Finding the biaxial strain in the (0001) plane that sets the mean nearest-neighbour distance of AlBPN (R3m)

Which biaxial strain in the (0001) plane gives AlBPN (R3m) a mean nearest-neighbour distance of 1.763 Å, within 0.001 Å? Runs with PBEsol in SIESTA are used to find it. Runs are available only at -1, 0, +1 and +2 %.

Starting at 0 %, the calculation gives 1.772 Å. The last result was too high. The next setting was chosen on the side indicated by a known effect. That effect is that stretching a crystal usually moves its atoms apart. With -1 %, the value is 1.764 Å. The search finished after two runs. The last result is within the tolerance.